Among 9 crystals that contain hafnium, I want the one whose elastic constant C12 comes to 63.28 GPa within 3.00 GPa. The elastic constant C12 is calculated with r2SCAN in the unnamed code, candidate by candidate.

For each candidate the volume per atom is already known from earlier calculations, as follows.

| candidate | structure | volume per atom (Å³) |
|---|---|---|
| CaHf2PbO6 | P4/mmm | 13.853 |
| Hf3Ge | Pm-3n | 19.855 |
| ZrHf2TaN4 | I-4m2 | 11.435 |
| HfPtSi | half-Heusler | 18.656 |
| MgHf2ZnO6 | R3 | 11.500 |
| Zr3HfN4 | P-6m2 | 11.945 |
| Ba3Hf2PbO9 | P4/mmm | 14.938 |
| Hf2NbC2N | P3m1 | 11.843 |
| Hf5Se4 | I4/m | 21.189 |

My choice follows earlier results for crystals that contain hafnium, in which a larger volume per atom mostly came with a lower elastic constant C12.

1. I begin with Hf2NbC2N and get 138.85 GPa.
2. The result is too high. Next is Hf3Ge, with a volume per atom of 19.855 Å³, which is larger. It gives 61.35 GPa.

That is the one. I stop here.